### On the strain along [001] under uniaxial stress required for a chosen minimum direct gap in K2O (antifluorite)

We determine the strain along [001] under uniaxial stress at which the minimum direct gap of K2O (antifluorite) reaches 2.42 eV to within 0.01 eV, using PBEsol calculations in VASP. No settings other than -1.6, -0.8, 0, +0.8 and +1.6 % were included in the calculations.

A first run is performed at 0 % and gives 2.38 eV.

The value is too low. Since one run alone does not show which way to proceed, a further run is made at -1.6 %, which yields 2.42 eV.

This value meets the target within the tolerance, and no further calculations are required.